## Tuning the density of states near the Fermi level of Hf2NbN3 (Immm) by varying the thickness of a film with (001) faces

For Hf2NbN3 (Immm), the thickness of a film with (001) faces was varied to bring the density of states near the Fermi level to 0.51 states/eV per atom, within 0.01 states/eV per atom. Each run was a PBEsol calculation in Quantum ESPRESSO. For this question, the available settings were 4.7, 9.5, 14.2 and 19 Å, and each run used one of these values.

The first setting tried was 19 Å, and the result was 0.42 states/eV per atom. Since the first run had been at the end of the available settings and its value was too low, the remaining candidates all lay on one side. Running 14.2 Å next gave 0.44 states/eV per atom. The change went the right way but fell short of the target, so I went further, to 9.5 Å. It gave 0.51 states/eV per atom. This was within the tolerance of the target, so the search ended.